We ask what biaxial strain in the (001) plane brings the density of BiSb3Te3Se3 (R3m) to 6.652 g/cm³, allowing a deviation of 0.009 g/cm³. The answer is sought through calculations with rev-vdW-DF2 in Quantum ESPRESSO. Runs are possible at no settings other than -2.25, -1.5, -0.75 and 0 %, so the question can be answered only to within the spacing of this set.

We begin at 0 %, where the calculation gives 6.546 g/cm³. It is known that stretching a crystal usually lowers its density. With the current value too low, this fixes the side on which the search must continue, and the run with -1.5 % returned 6.634 g/cm³.

Since the last step moved towards the target without reaching it, the setting is carried on to -2.25 %, which yields 6.681 g/cm³. Between -2.25 % and -1.5 % there is no further setting to try, and neither of them brings the result within the tolerance of the target. The closest approach is that of -1.5 %, which gives 6.634 g/cm³. If the result varied linearly between the two, it would reach 6.652 g/cm³ at about -1.79 %.